r2SCAN calculations in VASP, one candidate at a time, are used to find which of 9 crystals of four elements reaches a minimum direct gap of 3.453 eV within 0.100 eV.

The table gives the known mean atomic mass of every candidate.

```
candidate   structure  mean atomic mass (u)
MgSc4ZnSe8      F-43m                    64
Pb4TeSeS2        Pmmm                   137
CaHfMoO6         P312                    46
AlBSbP           P3m1                    48
LuScAl2O6      P2_1/c                    37
La2LuAlO6       P-6m2                    58
Ga2CuPS2        I-4m2                    50
Cs4ZnAsP          R3m                   100
CaBe6CdS8       P-42m                    29
```

The choice is guided by earlier results for crystals of four elements: those with a higher mean atomic mass mostly have a smaller minimum direct gap. First, Pb4TeSeS2 is calculated: 0.440 eV. This is too low, so a crystal with a lower mean atomic mass follows: MgSc4ZnSe8 (64 u), giving 0.963 eV. To raise the result, the next candidate has a lower mean atomic mass: CaBe6CdS8 at 29 u, yielding 3.413 eV. With this result, the crystal matching 3.453 eV is found.